Progress report: searching crystals of space group P3m1 for a given effective electron mass

This search covers 11 crystals of space group P3m1. The target is an effective electron mass of 0.46 mₑ, with a tolerance of 0.04 mₑ, and I calculate the candidates singly with PBE in VASP.

Before choosing, I collected the band gap of each candidate from earlier calculations, as shown in the following table.

| candidate | band gap (eV) |
|---|---|
| Ca2PH | 1.61 |
| Zn2CdS3 | 1.39 |
| MgCdS2 | 1.92 |
| La5LuO9 | 3.70 |
| Pb4Te3Se | 1.02 |
| CsRbHfF6 | 7.12 |
| Ba2SeO | 1.94 |
| MgGeO2 | 1.45 |
| Sr3SiSe | 0.51 |
| Zn2CdSeS2 | 0.54 |
| Ca2CdHgS4 | 0.88 |

To choose the next candidate, I relied on earlier results for crystals of space group P3m1: in these, a larger band gap mostly comes with a larger effective electron mass. The first candidate is Zn2CdS3, with an effective electron mass of 0.15 mₑ. The value is too low. So the next pick is Ba2SeO, whose band gap is larger, at 1.94 eV. It gives 0.37 mₑ. Since the result is too low, I moved to La5LuO9, whose band gap is larger at 3.70 eV. The result is 2.06 mₑ. None of my three runs produced the crystal I was after. The results and the search rule place its band gap between 1.94 eV and 3.70 eV, and no untried candidate on my list has a value there. The closest was Ba2SeO, with 0.37 mₑ.